# Determination of the pressure that gives Al2In4As3N3 (P3m1) a specified density

The question considered here is the pressure at which Al2In4As3N3 (P3m1) attains a density of 5.498 g/cm³, with a tolerance of 0.020 g/cm³. Calculations with r2SCAN, carried out in VASP, are used to answer it. Calculations are available only at 0, 1.5, 3 and 6 GPa.

The first run, at 6 GPa, gives 5.834 g/cm³.

So far the result is too high. It is known that pressure raises the density. The search therefore moves to 3 GPa, and the result there is 5.671 g/cm³.

A straight line through the last two runs reaches the target at about -0.2 GPa. The nearest available setting lies at 0 GPa, where the result is 5.491 g/cm³.

The value is thus close enough to the target of 5.498 g/cm³, and the search concludes.